Our aim is to tune the biaxial strain in the (0001) plane until the band gap of K5AgS3 (P-62m) equals 1.196 eV within 0.005 eV, with every step computed using PBE in GPAW 26.7.0. Before these calculations, the crystal structures had been relaxed with a different method, namely PBEsol. In answering it, we can draw only on calculations at -3, -1.5, 0, +1.5 and +3 %, the settings at which runs are possible.

A first calculation at 0 % returns 1.172 eV. Because the value falls short of the target and one point alone does not reveal the trend, we add a run at +1.5 %, which yields 1.138 eV. From the last two points, a straight line hits the target at about -1.1 %. Running at -1.5 %, as close as the settings allow, yields 1.197 eV. Since this is within the tolerance, no further runs are needed, and the search ends after three runs.